Let's find which biaxial strain in the (11-20) plane brings the mean nearest-neighbour distance of TiWGe (P-62m) to 2.599 Å, within 0.001 Å. The calculations use MACE-MPA-0 in MACE. Runs exist for -1, -0.5, 0, +0.5 and +1 %. Those are the only settings we can pick from.

The first run, at 0 %, gives 2.596 Å.

The value so far is too low. We know that stretching a crystal usually moves its atoms apart, so the next setting should lie on the side that corrects this. That points to +0.5 %, which gives 2.597 Å.

If we draw a straight line through the last two runs, it reaches the target at about +1.50 %. The nearest setting we can use is +1 %, and that gives 2.599 Å.

This is close enough to the target of 2.599 Å, and we can stop.